I want to find the strain along [110] under uniaxial stress at which the minimum direct gap of NbAsO5 (P4/nmm) reaches 3.15 eV, within 0.01 eV, using PBE calculations in GPAW 26.7.0. I can only run the calculations at -2, -1, 0, +1 and +2 %.

At 0 % the result is 3.20 eV. Too high. With a single point I cannot tell the direction, so I tried -1 % as well and got 3.23 eV.

The linear estimate from the last two runs is about +1.7 %. I used +2 %, the closest setting, and got 3.11 eV. By a straight line through the last two results, the target lies at about +1.0 %. I ran the nearest setting, +1 %, and got 3.15 eV. This is within tolerance, so the search ends after four runs.